# Finding the share of P replaced by As at which Ta2WMoP4 (Cm) reaches a chosen lattice parameter a

Calculations with r2SCAN in VASP are used to find out which share of P replaced by As brings the lattice parameter a of Ta2WMoP4 (Cm) to 8.6712 Å, to within 0.0050 Å. Calculations can only be carried out at the following settings: 0, 8.33, 12.5 and 25 %.

The search starts at 25 %, where the result is 8.7317 Å. Since the first result was too high and it came from the setting at the very end of the range, the search had to move in the only direction left. This led to 8.33 %, which gave 8.6688 Å. With this value inside the tolerance, the search is finished.